This section records a search among 14 crystals of space group I4/mmm for one with a linear thermal expansion coefficient at 300 K of 14.1 ×10⁻⁶/K, within 0.3 ×10⁻⁶/K. Each candidate was calculated in turn with PBEsol in Quantum ESPRESSO 7.5. The following table shows, for every candidate, the bulk modulus known from earlier calculations.

```
candidate  bulk modulus (GPa)
YAg2                     88.7
YRu2Ge2                 148.3
SrCu2Si2                 96.0
HfAu2                   178.8
Sc3InN4                 203.7
Sc2GaN3                 211.1
Rb2HgO2                  28.0
Sc3GaN4                 211.4
Al2Ru                   178.2
Sc3AlN4                 219.3
TaW2                    286.7
HfPd2                   182.0
Ni2Si                   187.3
Zr2HfN3                 275.6
```

For crystals of space group I4/mmm, earlier results indicate that a higher bulk modulus mostly goes with a smaller value of linear thermal expansion coefficient at 300 K, and I chose the candidates with this in mind.

My first calculation was for Sc2GaN3. The result is 12.2 ×10⁻⁶/K. That is too low, so I turned next to a crystal with a lower bulk modulus: Ni2Si, whose bulk modulus is 187.3 GPa. It gives 8.4 ×10⁻⁶/K. The result for Ni2Si moved away from the target, against the rule of thumb, so the bulk modulus is not all that counts. I continue the search. Since the result is too low, the next candidate has a lower bulk modulus. I chose SrCu2Si2 (96.0 GPa), which gives 12.9 ×10⁻⁶/K. A straight line through the last two results puts the target at a bulk modulus of about 71.7 GPa. Of the remaining candidates, YAg2 comes nearest, at 88.7 GPa. It gives 14.3 ×10⁻⁶/K. So this is the crystal that the search was meant to find, reached after four runs.